### Finding the biaxial strain in the (0001) plane that gives FeNi2SbO6 (R3) a target strain normal to the plane

For FeNi2SbO6 (R3), which biaxial strain in the (0001) plane brings the strain normal to the plane to −0.95 %, within 0.20 %? Each trial is a PBE calculation in VASP. The available settings are -2, -1, +1 and +2 %. There are no runs at any other setting.

At +2 %, the result is −2.02 %. Current value: too low. The physics says that a crystal that is stretched in a plane usually gets thinner across it, so the next setting is +1 %, and it yields −1.01 %. That is within the tolerance, so the search stops here.